**Which of the films that contain aluminium comes closest to the wanted band gap**

The search concerns 11 films that contain aluminium. The aim is to find one with a band gap of 3.00 eV ± 0.07 eV, calculating the candidates one at a time with r2SCAN in the unnamed code. For each candidate, the mean nearest-neighbour distance is already available from previous calculations.

```
candidate           crystal structure                     film  mean nearest-neighbour distance (Å)
Sc3AlN4(11-20)                   R-3m                    6.2 Å                               1.9950
Al3InSb3As(11-20)                 R3m                   17.3 Å                               2.5857
Al4In8Cu3Ag3(100)                   –  10 Å, Al at the surface                               2.6446
Al2RhRu(110)                   P4/mmm                    4.2 Å                               2.5285
Al2Pt(311)               antifluorite                    7.1 Å                               2.4633
Al4PN3(11-20)                    P3m1                    4.9 Å                               1.8879
AlGaAsN(11-20)                   P3m1                    7.2 Å                               1.9933
ScAlN2(010)                    Pna2_1                    6.8 Å                               1.8825
Al2Ga2InSb5(11-20)                R3m                    4.4 Å                               2.6298
Al2In2CoAu(11-20)                R-3m                    8.4 Å                               2.4776
AlInSbN(11-20)                   P3m1                    3.9 Å                               2.0610
```

Previous results for films that contain aluminium relate the two properties. Those with a larger mean nearest-neighbour distance mostly have a smaller band gap, and this directs the choice.

The calculation for Al2RhRu(110), the first candidate, yields 0.00 eV.

A value below the target calls for a smaller mean nearest-neighbour distance. The choice is ScAlN2(010), whose mean nearest-neighbour distance is 1.8825 Å, and its result is 2.96 eV.

This crystal fulfils the condition. The search ends after two runs.